To find the strain along [110] under uniaxial stress at which NbFeCoSi (F-43m) has a volume per atom of 12.139 Å³ (within 0.010 Å³), calculations were run with PBEsol using VASP 6.6.1. The settings covered by the runs are -3, -1.5, 0, +1.5 and +3 %. No other settings can be checked with this data.

The search starts at 0 %, where the result is 12.198 Å³.

The value so far is too high. Since stretching a crystal usually gives it more volume, the next run uses −3 %, which gives 12.100 Å³.

A linear estimate from the last two runs gives about −1.8 %. The next run is therefore at −1.5 %, the nearest available setting, and the result is 12.145 Å³.

This meets the target of 12.139 Å³ within the tolerance. The search took three runs in total.

Below, the runs described in this section are gathered in one table, kept in the order in which they were made.

| strain (%) | volume per atom (Å³) |
|---|---|
| 0 | 12.198 |
| −3 | 12.100 |
| −1.5 | 12.145 |